Screening films that contain indium by work function

Among 11 films that contain indium, which one reaches a work function of 4.37 eV within 0.03 eV? The work function is calculated for a single candidate at a time, using PBEsol in Quantum ESPRESSO. Before starting, we gather the mean nearest-neighbour distances of the candidates from earlier calculations, as shown in the table below.

```
candidate        crystal structure                    film  mean nearest-neighbour distance (Å)
BaIn4(100)                  I4/mmm                   4.9 Å                               3.1081
In3Ni2(0001)                 P-3m1                  10.6 Å                               2.6159
Sc3HfIn2(10-10)                  –  9 Å, Hf at the surface                               2.9103
In2AsP(11-20)                 R-3m                   3.9 Å                               2.5557
InAgAu(11-20)                  R3m                   4.7 Å                               2.7431
InAg(11-20)                WC type                  11.1 Å                               2.8123
In2CuAu(10-10)               P-3m1                   7.3 Å                               2.6111
ScGaInN3(11-20)               P3m1                   4.8 Å                               2.0692
InCd(110)                   P4/nmm                   6.7 Å                               3.1225
InS(010)                      Pnnm                  10.7 Å                               2.5754
ScIn3(111)              Cu3Au type                  12.9 Å                               3.0720
```

Among films that contain indium, a larger mean nearest-neighbour distance has mostly gone together with a smaller work function in earlier results. This helps us decide which candidate to try.

In3Ni2(0001) goes first, with a work function of 4.17 eV.

The value is too low. In2AsP(11-20) has a smaller mean nearest-neighbour distance, namely 2.5557 Å, so it comes next, giving 4.68 eV.

That is too high, so next comes a crystal with a larger mean nearest-neighbour distance: In2CuAu(10-10), whose mean nearest-neighbour distance is 2.6111 Å. It gives 3.99 eV.

The result is below the target, so we pick a crystal with a smaller mean nearest-neighbour distance. InS(010), at 2.5754 Å, gives 4.35 eV.

This is the crystal we were looking for, and the search ends here.